### Finding the biaxial strain in the (001) plane at which LiCl (rock salt) reaches a set volume per atom

Target for LiCl (rock salt): a volume per atom of 15.46 Å³, within 0.05 Å³. I vary the biaxial strain in the (001) plane and calculate each setting with r2SCAN+D3(BJ) in VASP. I can only run the calculations at -2, -1, 0, +1 and +2 %.

The first setting I try is 0 %. Result: 15.94 Å³. The value so far is too high. Since stretching a crystal usually gives it more volume, I moved to −1 %, which gives 15.71 Å³. Drawing a straight line through the last two results, I expect the target near −2.1 %. I run the closest setting, −2 %, and get 15.49 Å³. Close enough to 15.46 Å³. I stop the search after three runs.